## Ga2O3 (C2/m): finding the biaxial strain in the (001) plane that gives the wanted density

At what biaxial strain in the (001) plane does the density of Ga2O3 (C2/m) come to 5.90 g/cm³ within 0.01 g/cm³? I determined this with PBEsol calculations in the unnamed code. The available runs cover -3, -2, -1 and 0 % and nothing in between.

Starting at -3 %, I obtain 6.13 g/cm³. At this point the value was too high, and it is known that stretching a crystal usually lowers its density. Following that, I tried -1 %, which gave 5.97 g/cm³.

Drawing a straight line through the last two results puts the target at about -0.1 %. At 0 %, the nearest setting I can use, the result is 5.90 g/cm³. This lies close enough to the target of 5.90 g/cm³, and I stopped after three runs.